For WS3 (P4/ncc), I searched for the share of W replaced by Mo that gives a formation energy of −0.5083 eV/atom within 0.0030 eV/atom, using calculations with r2SCAN+D3(BJ) in GPAW. Only 0, 25, 50, 75 and 100 % could be used as settings in my runs.

For a starting point I chose 0 %. This gave −0.4971 eV/atom.

I began with the extreme setting, but the value it gave was too high. All remaining settings lay on one side of it. With 25 % I obtained −0.5101 eV/atom.

That is close enough to the target of −0.5083 eV/atom, and the search ended after two runs.

Between the runs, the value should pass exactly −0.5083 eV/atom at about 21.5 %, according to an interpolation.